Task: among 9 crystals of two elements, find one whose Debye temperature is 257.12 K, within 6.00 K. The Debye temperature comes from EAM calculations in LAMMPS, done one at a time. Previous calculations provide the mean nearest-neighbour distance for all candidates:

\begin{tabular}{lr}
\hline
candidate & mean nearest-neighbour distance (Å) \\
\hline
Fe5Co2 (C2/m) & 2.46 \\
AlPt3 (Cu3Au type) & 2.77 \\
Ni3Pd2 (C2/m) & 2.55 \\
CoCu8 (I4/mmm) & 2.54 \\
FeCo4 (C2/m) & 2.51 \\
WMo (Cmmm) & 2.74 \\
Ta7Ni6 (R-3m) & 2.56 \\
Co5Pd (R32) & 2.53 \\
NiCu6 (C2/m) & 2.54 \\
\hline
\end{tabular}

For crystals of two elements, earlier results show that the Debye temperature is mostly lower where the mean nearest-neighbour distance is larger. This helps in choosing which candidate to try.

The first candidate is CoCu8. Its Debye temperature comes out as 351.20 K.

Since the value is too high, WMo is chosen next for its larger mean nearest-neighbour distance, 2.74 Å. It gives 408.85 K.

The value for WMo moved the wrong way. The rule of thumb based on the mean nearest-neighbour distance is only a guide, and the search continues. Since the value is too high, AlPt3 is chosen next for its larger mean nearest-neighbour distance, 2.77 Å. It gives 258.45 K.

That matches the target of 257.12 K, so this is the crystal sought. The search stops here.